### Finding the share of Ga replaced by In that gives Ga3AsP2 (Cmc2_1) a chosen band gap

We seek the share of Ga replaced by In at which Ga3AsP2 (Cmc2_1) has a band gap of 1.290 eV, within 0.030 eV. The calculations use HSE06+D3(BJ) in VASP. A separate relaxation with PBEsol gave the crystal structures. We can run the calculation at 0, 16.7, 66.7, 83.3 and 100 %, and at no other setting.

The search begins at 16.7 %. This gives 1.824 eV. The result exceeds the target. We need a second point to see the trend. At 0 %, the value is 1.980 eV. Draw a straight line through the last two points. It meets the target near 74 %. At 66.7 %, the closest setting, we get 1.527 eV. Right direction, too small a step. The next run goes further, to 83.3 %. It returns 1.288 eV. That lies within the tolerance. The search took four runs. Interpolated between runs, the exact target of 1.290 eV lies near 83.2 %.